LDA calculations in VASP 6.6.1 are used to find the strain along a shortest lattice vector under uniaxial stress at which NiSBr (single layer) has a mean nearest-neighbour distance of 2.301 Å, to within 0.002 Å. Calculations can be done at 0, +1.5, +3 and +6 % only.

Initial setting 0 % gives 2.258 Å. The value so far is too low. Since stretching a crystal usually moves its atoms apart, the next setting is +3 %, which gives 2.278 Å. Drawing a straight line through the last two results gives about +6.5 %. +6 % is the nearest setting and yields 2.301 Å. This is within the tolerance, so the search ends.